Search for a target elastic constant C11 among crystals of the CsCl type

The aim is to find, among 13 crystals of the CsCl type, one with an elastic constant C11 of 45 GPa within 10 GPa. Candidates are calculated one after the other with PET-OMat-S in UPET 0.3.1. Values of the volume per atom for all candidates were available from earlier calculations and are collected below.

\begin{tabular}{lr}
\hline
candidate & volume per atom (Å³) \\
\hline
MnMo & 13.35 \\
ZrRu & 17.50 \\
TiRu & 14.62 \\
NiSn & 16.33 \\
TiPt & 16.02 \\
YHg & 25.85 \\
HfRu & 17.04 \\
LaMg & 31.26 \\
TaNb & 18.27 \\
ZrCu & 17.40 \\
AlCu & 13.18 \\
LiMg & 20.05 \\
VCr & 12.38 \\
\hline
\end{tabular}

The choice is guided by earlier results for crystals of the CsCl type, in which a larger volume per atom mostly coincides with a lower elastic constant C11.

Starting with ZrRu, the result is 344 GPa. Being above the target, this calls for a larger volume per atom. LaMg, at 31.26 Å³, gives 38 GPa. The crystal matches the target value 45 GPa within the tolerance, which ends the search.